### A target effective hole mass among crystals that contain nitrogen

Which of 13 crystals that contain nitrogen has an effective hole mass of 1.697 mₑ, within 0.070 mₑ? We calculate the effective hole mass for one candidate at a time with vdW-DF-C09 in SIESTA. Known values of the band gap from earlier calculations are given for all candidates in the table below.

| candidate | structure | band gap (eV) |
|---|---|---|
| Sr3Li4PbN4 | I-42m | 0.66 |
| NaN3 | R-3m | 3.74 |
| YGa5N6 | Cm | 1.52 |
| GeSnN2 | Ima2 | 0.55 |
| YAl3P2N2 | Cm | 0.74 |
| Ge2N2O | Cmc2_1 | 2.51 |
| ZnSiN2 | R3m | 0.71 |
| GaN | wurtzite | 1.79 |
| MgGeN2 | R-3m | 2.07 |
| YAl3P3N | Cm | 1.10 |
| TiSiN2O | Cc | 2.55 |
| ScGa5N6 | Cm | 2.04 |
| NaCNO | R3m | 4.43 |

Within crystals that contain nitrogen, earlier results show that the effective hole mass is mostly larger when the band gap is larger. Candidates are chosen with this in mind.

1. First we calculate GeSnN2: the effective hole mass is 0.546 mₑ.
2. The result falls short of the target. We pick a crystal with a larger band gap, Ge2N2O at 2.51 eV, and obtain 1.473 mₑ.
3. Drawing a straight line through the last two results gives a band gap of about 2.98 eV for the target. Next, then, is TiSiN2O (2.55 eV), with 2.035 mₑ.

The search ends without a match. Based on the results so far and the search rule, the wanted crystal should have a band gap between 2.51 eV and 2.55 eV, but none of the untried candidates falls in that range. The closest result came from Ge2N2O, with 1.473 mₑ.